Among 11 crystals of space group P4/mmm, one with a minimum direct gap of 1.8 eV, within 0.1 eV, is sought. Calculations use rSCAN in Quantum ESPRESSO, one candidate per run. Structural relaxation was done separately, with r2SCAN, prior to these calculations.

For guidance, the already known mean atomic mass of the candidates is tabulated below.

| candidate | mean atomic mass (u) |
|---|---|
| BaSrTi2O6 | 42 |
| BaSrHfTiO6 | 55 |
| Ca2ScNbO6 | 31 |
| Mg3BN3 | 18 |
| WMoO6 | 47 |
| BaSrZrHfO6 | 59 |
| Ba2HfTiO6 | 60 |
| Sr2ScNbO6 | 41 |
| BaSrZr2O6 | 50 |
| BaSrHf2O6 | 68 |
| Ba3ZrHf2O9 | 67 |

Earlier results for crystals of space group P4/mmm show that a higher mean atomic mass mostly goes with a larger minimum direct gap. This guides the choice among crystals of space group P4/mmm.

The first candidate is BaSrZrHfO6, with a minimum direct gap of 4.1 eV.

To bring the value down, a crystal with a lower mean atomic mass is taken: Ca2ScNbO6, at 31 u. Its result is 1.8 eV.

The target of 1.8 eV is met by this crystal, and the search stops here.